We want to find which of 9 crystals that contain sodium has an effective hole mass of 0.4 mₑ, within 0.1 mₑ. We calculate the effective hole mass for one candidate at a time with r2SCAN+rVV10 in VASP 6.6.1. For the geometry, we rely on a prior relaxation with PBE.

Each candidate's minimum direct gap is known from earlier calculations. The values are as follows.

\begin{tabular}{lr}
\hline
candidate & minimum direct gap (eV) \\
\hline
NaCaLaI6 (P312) & 3.334 \\
NaCaLaBr6 (P312) & 4.215 \\
KNa2SbCl6 (P4/m) & 1.403 \\
NaLaW2O8 (I-4) & 4.526 \\
KNa2SbBr6 (P4/m) & 1.007 \\
NaCaLaCl6 (P312) & 5.035 \\
KNa2SbI6 (P4/m) & 0.572 \\
NaLuTi2O6 (Amm2) & 3.330 \\
NaMn2InSe4 (I-42m) & 2.052 \\
\hline
\end{tabular}

Among crystals that contain sodium, a larger minimum direct gap mostly goes with a larger effective hole mass, according to earlier results. This guides which candidate I pick next.

1. The search opens with NaCaLaI6, which gives 0.9 mₑ.
2. To bring the result down, we look for a crystal with a smaller minimum direct gap. KNa2SbCl6, at 1.403 eV, gives 0.5 mₑ.

That is close enough to 0.4 mₑ, and the search ends with this crystal.